My goal was a volume per atom of 13.7 Å³ for Ba4Zr3TiO12 (P4/mmm), within 0.1 Å³, by adjusting the pressure. I did the calculations in LAMMPS at the rigid-ion Morse level. Runs are possible only at 0, 2, 4, 6 and 8 GPa.

I started at 0 GPa and got 14.3 Å³. The value so far was too high. Since pressure lowers the volume per atom, I knew which side to go to, and the next run at 4 GPa gave 14.0 Å³.

A linear estimate from the two latest runs gives about 8.0 GPa. The nearest available setting is 8 GPa, and there the result was 13.7 Å³. This meets the target of 13.7 Å³ within the tolerance, and I ended the search after three runs.